The biaxial strain in the (001) plane at which the longitudinal speed of sound of GeO2 (rutile) reaches 8.39 km/s, within 0.05 km/s, was sought by calculations at the PBEsol level with Quantum ESPRESSO. Calculations can be performed only at the following settings: -1.5, 0, +1.5 and +3 %.

At +3 %, a value of 7.43 km/s was obtained in the first run. A value below the target was obtained in the first run, which used a setting at one end of the range. The search is therefore continued on the one remaining side, with +1.5 %. The result is 7.80 km/s. The last two results, joined by a straight line, place the target at about -0.9 %. At -1.5 %, the nearest setting available, 8.38 km/s was obtained. The tolerance is met, and the search is concluded with three runs in total.